Using VASP with r2SCAN, we search for the share of Ca replaced by Ag at which the volume per atom of Ca (fcc) equals 25.54 Å³, allowing 1.00 Å³. Runs can be performed at 0, 25, 50, 75 and 100 %, but not at any intermediate setting.

At 100 %, the first result is 17.33 Å³. A value that is too low at an end setting leaves only one direction open. Moving that way, we try 50 % next and find 25.08 Å³. This is within the tolerance, so the search ends here after two runs.